Which biaxial strain in the (001) plane gives Nb2SbAsO10 (Pm) a volume per atom of 13.186 Å³, within 0.040 Å³? Runs with r2SCAN in VASP settle it. The search is limited to 0, +1.2, +2.4 and +3.6 %, as runs at other settings are not possible.

At 0 % the result is 12.969 Å³. The current value is too low. It is known that stretching a crystal usually gives it more volume. This points to +1.2 %, and the run there gives 13.208 Å³. The result lies within the tolerance, so no further run is needed.